Finding the biaxial strain in the (001) plane at which Sr2InSbN4 (C2/m) attains a chosen in-plane stress

I sought the biaxial strain in the (001) plane at which the in-plane stress of Sr2InSbN4 (C2/m) reaches 2.7 GPa within 0.3 GPa, using PBE calculations in VASP 6.6.1. Calculations can be carried out only at the following settings: -1.5, -0.75, +0.75 and +1.5 %.

I started the search at -1.5 %, which gave -3.4 GPa. It is known that more stretching needs more tensile stress. As my value so far was too low, I moved to +0.75 %, where the calculation gave 1.5 GPa. From a linear estimate through the last two points, the target should lie at roughly +1.30 %. I chose +1.5 % as the nearest available setting, which gave 2.9 GPa. The result agrees with the target within the tolerance, and the search was complete after three runs.

Below, each of the runs described above appears in the order in which I performed it.

```
strain (%)  in-plane stress (GPa)
-1.5                         -3.4
0.75                          1.5
1.5                           2.9
```